The question was at which biaxial strain in the (001) plane the density of FeCoNiCu (Pmm2) reaches 8.33 g/cm³, within 0.02 g/cm³. It was answered by calculations with EAM in LAMMPS. No runs can be made at settings other than -1.5, 0, +1.5 and +3 %.

The first run, at 0 %, gave 8.62 g/cm³.

Because the result so far was too high and stretching a crystal usually lowers its density, +1.5 % was chosen next. It gave 8.47 g/cm³.

A straight line through the last two runs reaches the target at about +2.9 %. The nearest available setting, +3 %, was run next and gave 8.33 g/cm³.

This lies within the tolerance, and the search was stopped after three runs.